# Target band gap within a set of crystals of three elements

Which of 15 crystals of three elements has a band gap of 1.8 eV, within 0.2 eV? We calculate the band gap for one candidate at a time, with HSE06@PBE in GPAW 26.7.0. The structures used here had been relaxed with r2SCAN+D3(BJ). The candidates and their known mean atomic masses are listed below.

| candidate | mean atomic mass (u) |
|---|---|
| ZrHf3Se8 (P-1) | 105 |
| MoSeS (Pnma) | 69 |
| Hg2MoO4 (P2_1/c) | 80 |
| BeBrCl (Ima2) | 41 |
| W3MoS12 (P4) | 65 |
| AlB7N8 (Fmm2) | 13 |
| H2SO4 (P2_12_12_1) | 14 |
| Mo2SeS3 (Cm) | 61 |
| BiBrO (Pnma) | 102 |
| MgAg2F12 (P-4m2) | 31 |
| Bi2TeS2 (I4_1md) | 122 |
| GeSn2Se6 (C2/m) | 87 |
| GaInS2 (P-3m1) | 62 |
| Hg2TeO3 (Pma2) | 96 |
| Li2TeO3 (Cmm2) | 32 |

Among crystals of three elements, a higher mean atomic mass has mostly gone with a smaller band gap in earlier results, and the choice follows this.

We start with BiBrO. Its band gap comes out as 3.6 eV. The result is above the target, so the next candidate has a higher mean atomic mass. Bi2TeS2, at 122 u, gives 1.7 eV. This is the crystal that was looked for, and the search ends.